We searched 9 crystals that contain magnesium for a Young's modulus of 51.33 GPa within 6.00 GPa, running MACE-MPA-0 in MACE 0.3.16 on one candidate at a time. The table below lists the formation energy of each candidate from earlier calculations.

```
candidate          formation energy (eV/atom)
MgPb6Se7 (R-3m)                        -0.649
Mg2SiGeN4 (Pc)                         -0.938
RbMg2AsSe (I-4m2)                      -0.775
Mg3CdSiSnO8 (R3m)                      -2.338
MgHfO3 (Cmce)                          -3.286
MgHgTe2 (P3m1)                         -0.541
MgAl7 (P-6m2)                           0.027
Mg4ZnCdO6 (P1)                         -2.286
SrMgS2 (R-3m)                          -1.723
```

In earlier results for crystals that contain magnesium, the Young's modulus was mostly lower when the formation energy was higher. The candidates were chosen with this in mind. We started with MgHfO3, which gave 177.96 GPa. Too high: the next choice was SrMgS2, whose formation energy was higher at -1.723 eV/atom. The result was 82.46 GPa. A straight line through the last two results put the target at a formation energy of about -1.214 eV/atom. Of those left, Mg2SiGeN4 came nearest, at -0.938 eV/atom, and gave 228.29 GPa. For Mg2SiGeN4, the value went the wrong way, which showed that the formation energy was not the only factor. We carried on. To bring the value down, we picked MgAl7, with a higher formation energy of 0.027 eV/atom, and obtained 46.53 GPa. It met the target of 51.33 GPa, so no further crystals were examined.